Selecting from crystals of three elements by maximum zone-centre phonon frequency without LO shift

Which of 12 crystals of three elements has a maximum zone-centre phonon frequency without LO shift of 639.4 cm⁻¹? A deviation of up to 10.0 cm⁻¹ is accepted. The maximum zone-centre phonon frequency without LO shift is computed with PBEsol in the unnamed plane-wave code, for one crystal after another.

For each candidate, the mean nearest-neighbour distance is already known from earlier calculations. The table shows these values.

<table>
<tr><th>candidate</th><th>structure</th><th>mean nearest-neighbour distance (Å)</th></tr>
<tr><td>ZnPbP2</td><td>I-42d</td><td>2.424</td></tr>
<tr><td>In4AsP3</td><td>Cm</td><td>2.553</td></tr>
<tr><td>Sc5GeTe4</td><td>I4/m</td><td>2.750</td></tr>
<tr><td>Sr3Fe2O5</td><td>Immm</td><td>2.088</td></tr>
<tr><td>PtIrSi2</td><td>Pmc2_1</td><td>2.404</td></tr>
<tr><td>CaReF6</td><td>R-3m</td><td>2.026</td></tr>
<tr><td>ZrTi2N3</td><td>I4/mmm</td><td>2.085</td></tr>
<tr><td>Hf3GeO8</td><td>Cmmm</td><td>1.983</td></tr>
<tr><td>CaAlGe</td><td>P-6m2</td><td>2.712</td></tr>
<tr><td>SiPb2O4</td><td>I4/mmm</td><td>2.031</td></tr>
<tr><td>SrZrSi2</td><td>Amm2</td><td>2.664</td></tr>
<tr><td>NbV2C</td><td>Cmcm</td><td>2.230</td></tr>
</table>

For crystals of three elements, earlier results show a trend. Where the mean nearest-neighbour distance is larger, the maximum zone-centre phonon frequency without LO shift is mostly lower. The choice of candidates follows this trend.

ZnPbP2 is calculated first. It gives 334.4 cm⁻¹.

The value is too low. Hf3GeO8 is calculated next, because its mean nearest-neighbour distance of 1.983 Å is smaller. The result is 795.2 cm⁻¹.

From the two latest results, a linear estimate puts the target at a mean nearest-neighbour distance of 2.132 Å. The next candidate is Sr3Fe2O5, whose mean nearest-neighbour distance is 2.088 Å. The calculation gives 581.7 cm⁻¹.

The linear estimate through the last two points is a mean nearest-neighbour distance of about 2.060 Å. No remaining candidate matches it exactly. ZrTi2N3 is nearest, at 2.085 Å, and gives 599.7 cm⁻¹.

Since the value is too low, the next crystal needs a smaller mean nearest-neighbour distance. CaReF6 has a mean nearest-neighbour distance of 2.026 Å. Its calculated value is 643.4 cm⁻¹.

This is the crystal the search was looking for. It was found after five runs.